Which biaxial strain in the (001) plane brings the density of TaNb3AsP3 (Cm) to 8.43 g/cm³, within 0.02 g/cm³? Calculations with r2SCAN in VASP 6.6.1 can answer this. No settings other than -4.5, -3, -1.5 and 0 % can be used for the runs.

At 0 %, the calculation gives 8.00 g/cm³. At this point the result is too low. It is known that stretching a crystal usually lowers its density, so the search moves to -1.5 %. This gives 8.14 g/cm³.

Drawing a straight line through the two most recent points puts the target near -4.6 %, so the next run is at -4.5 %, the closest setting available, and it yields 8.44 g/cm³. This agrees with 8.43 g/cm³ within the tolerance, so no further runs are needed.